The volume per atom of Ga3Pt2 (P-3m1) should come to 16.25 Å³, within 0.02 Å³. The question is which biaxial strain in the (0001) plane achieves this, and r2SCAN calculations in the unnamed code settle it. Runs were possible at a fixed set of values, namely -0.75, 0, +0.75 and +1.5 %.

We start at +1.5 %. The result is 16.60 Å³. The result is too high. Basic physics says that stretching a crystal usually gives it more volume. This makes +0.75 % the sensible next setting. It returns 16.47 Å³. A straight line through the last two runs reaches the target at about −0.52 %. The nearest available setting is −0.75 %, which gives 16.26 Å³. This result is close enough to the target of 16.25 Å³. The search is over after three runs.

The runs are gathered in the table that follows. Their order matches the order in which they were made.

```
strain (%)	volume per atom (Å³)
1.5	16.60
0.75	16.47
-0.75	16.26
```